Calculations with r2SCAN in VASP 6.6.1 are used to find the biaxial strain in the (001) plane at which the volume per atom of Rb2SnBr6 (Fm-3m) comes to 33.757 Å³, within 0.040 Å³. The choice of setting is confined to -2.25, -1.5, -0.75 and 0 %, as runs cannot be performed anywhere else.

A first run was made at 0 %, giving 34.528 Å³. It is known that stretching a crystal usually gives it more volume. As the current value is too high, -0.75 % is chosen for the next run, and a value of 34.277 Å³ is obtained. A straight line through the last two runs reaches the target at about -2.30 %. The nearest available setting, -2.25 %, was run next and gave 33.740 Å³. The value is accepted, since it falls within the tolerance of the target. The search ends after three runs.

All runs described above are listed below in the order in which they were carried out.

```
strain (%),volume per atom (Å³)
0,34.528
-0.75,34.277
-2.25,33.740
```